The aim here is a mean nearest-neighbour distance of 2.395 Å for Al3InAs2P2 (Pmm2), accurate to 0.001 Å, and the setting to vary is the pressure. All runs use GFN1-xTB in tblite 0.8.0. It is worth stating the constraint explicitly: the only settings available for runs are 0, 0.5, 1 and 1.5 GPa.

The first calculation is done at 0 GPa. It gives 2.412 Å.
The value so far is too high. Since pressure usually brings the atoms closer together, the next setting should lie on the side this indicates, and so we take 0.5 GPa, which gives 2.406 Å.
From a linear estimate based on the last two runs, the target should lie near 1.42 GPa. The run at 1.5 GPa, as close as the settings allow, gives 2.395 Å.
The run at 1.5 GPa gives 2.395 Å, close enough to 2.395 Å, and the search ends after three runs.

For reference, all of these runs are collected here in the order they were carried out.

| pressure (GPa) | mean nearest-neighbour distance (Å) |
|---|---|
| 0 | 2.412 |
| 0.5 | 2.406 |
| 1.5 | 2.395 |